We search 10 crystals of two elements for one with a mean nearest-neighbour distance of 2.550 Å (to within 0.020 Å), calculating candidates one by one with r2SCAN-L in VASP.

We list the known mean atomic mass for each candidate here.

```
candidate,structure,mean atomic mass (u)
Rh7Sn,Fm-3m,104.9
SiC,P-3m1,20.0
Ga2Ru,P4/mmm,80.2
HfFe2,cubic Laves,96.7
GaSe,P6_3/mmc,74.3
PtW3,Pm-3n,186.7
InAg2,Cmcm,110.2
Ag2Au,Cmcm,137.6
AuPt3,Cmmm,195.6
ZnS,rock salt,48.7
```

For crystals of two elements, earlier results suggest that the mean nearest-neighbour distance is mostly larger where the mean atomic mass is higher, and the search follows this trend.

Our first calculation, for HfFe2, yields 2.611 Å. To bring the value down, the search moves to a lower mean atomic mass and takes Ga2Ru (80.2 u), which gives 2.548 Å. This is the crystal we were after, which completes the search.